The task is to find the pressure at which the mean nearest-neighbour distance of LaAlO3 (cubic perovskite) reaches 2.0048 Å, within 0.0020 Å. Each run is an LDA calculation in GPAW 26.7.0. Only the settings 0, 3, 6, 9 and 12 GPa are supported for runs.

Starting at 0 GPa, the run returns 2.0287 Å. The result is too high, and because pressure usually brings the atoms closer together, the search moves to 6 GPa. This run gives 2.0116 Å.

Drawing a straight line through the last two results puts the target near 8.4 GPa. The next run uses 9 GPa and gives 2.0038 Å. This value is close enough to the target, and the search stops here.